Question: at which pressure does the phonon-limited resistivity at 300 K of MoP (WC type) reach 10.1 μΩ cm, within 0.1 μΩ cm? I answer it with r2SCAN calculations in the unnamed plane-wave code. The settings available to me are 0, 2, 4 and 6 GPa, and no others.

Starting point: 0 GPa, giving 11.1 μΩ cm.

The first run already sat at an end of the available settings and gave a value that is too high. Only one direction is left to try. I took 2 GPa, which gives 10.8 μΩ cm.

Taking the last two points as a straight line puts the target at roughly 6.7 GPa, so I go to 6 GPa, the nearest setting. It gives 10.2 μΩ cm.

Close enough to 10.1 μΩ cm. I stop the search after three runs.